### A survey of crystals of three elements for a prescribed Debye temperature

Which of 13 crystals of three elements has a Debye temperature of 136.47 K, to within 20.00 K? To answer this, the Debye temperature is calculated with SevenNet-l3i5 in SevenNet for one candidate at a time.

Earlier calculations provide the mean nearest-neighbour distance for every candidate, as given in the following table.

| candidate | mean nearest-neighbour distance (Å) |
|---|---|
| AlGa3Au2 (Pn-3m) | 2.6726 |
| Ge3Sn3N8 (P-6) | 1.9147 |
| HfTiN2 (C2/m) | 2.1814 |
| Mg4Sb2O (I4/mmm) | 2.3937 |
| Al4AsP3 (P-4m2) | 2.3906 |
| Ga4P3N (P-43m) | 2.1781 |
| Mg2PbO4 (spinel) | 2.1067 |
| ScGaO3 (P6_3cm) | 1.9826 |
| Ce2SnO6 (P-3m1) | 2.2764 |
| Zn2Cd5O7 (C2/m) | 2.2281 |
| Ti3NbN4 (Pm-3m) | 2.1550 |
| Si4GeC3 (P-43m) | 1.9987 |
| Ti3MoN2 (Imm2) | 2.0588 |

Previous results for crystals of three elements indicate that the Debye temperature is mostly lower where the mean nearest-neighbour distance is larger. This relation informs the selection. The first candidate is Zn2Cd5O7, for which the Debye temperature comes out as 340.02 K. This result is too high, so a crystal with a larger mean nearest-neighbour distance is taken next: Mg4Sb2O, with a mean nearest-neighbour distance of 2.3937 Å. It gives 281.36 K. Being too high, this value points to a crystal with a larger mean nearest-neighbour distance. AlGa3Au2, with 2.6726 Å, is calculated next and gives 106.09 K. On the basis of the results obtained so far and the criterion that guided the search, the desired crystal would be expected to have a mean nearest-neighbour distance between 2.3937 Å and 2.6726 Å. None of the remaining candidates falls within this interval, and the search therefore ends without a match. The closest result was that of AlGa3Au2, at 106.09 K.